For SnPbO2 (P4mm), the volume per atom depends on the strain along [110] under uniaxial stress. The aim is to find the setting that gives 19.05 Å³ within a tolerance of 0.01 Å³, and rev-vdW-DF2 calculations in VASP 6.6.1 are used for this. The settings at which a calculation may be performed are restricted to 0, +0.5, +1 and +1.5 %.

At 0 %, the calculation yields 18.97 Å³. The next setting is fixed by the observation that stretching a crystal usually gives it more volume. As the present value is too low, the run is made at +1 %. It gives 19.05 Å³. This value is accepted, as it lies within the tolerance of the target.